Which of 11 crystals of space group C2/m has a band gap of 3.153 eV, within 0.100 eV? The band gap is calculated for one candidate at a time with PBEsol in CP2K. With PBE, the crystal structures had been relaxed prior to the calculations reported here.

For each candidate, the table gives the known mean atomic mass.

```
candidate,mean atomic mass (u)
Nb3Cr2N5,45.3
Mg5ZnO6,23.6
Ca2HfTeO6,48.2
ScAlN2,25.0
Ca2TiTeO6,35.2
Ca2ZrTeO6,39.5
YScAlN3,33.8
Al3CoNiPt,65.6
ScAlO3,24.0
NbAs2,80.9
W3Si4Ge2,89.9
```

Since earlier results for crystals of space group C2/m show a smaller band gap mostly where the mean atomic mass is higher, the candidates are chosen with this in mind. Starting with Nb3Cr2N5, the calculation gives 0.000 eV. For Mg5ZnO6, chosen for its lower mean atomic mass of 23.6 u after a result that was too low, the calculation gives 3.123 eV. This is the crystal that was looked for, and the search ends here.